## Data for Zn2Al3InO8 (Cm): volume per atom against share of Al replaced by Ga

At which share of Al replaced by Ga does the volume per atom of Zn2Al3InO8 (Cm) reach 10.622 Å³, within 0.040 Å³? This is determined by calculations with MACE-MPA-0+D3(BJ) in MACE. No settings other than 0, 33.3, 66.7 and 100 % were considered in the calculations.

The value obtained in the first run, at 33.3 %, is 10.881 Å³. The value is too high. Since one run does not show which way to go, a second run is made at 100 %. It gives 11.419 Å³. A straight line through the last two runs reaches the target at about 1 %. The nearest available setting is 0 %, which gives 10.610 Å³. The deviation from the target is within the tolerance. The search was therefore closed.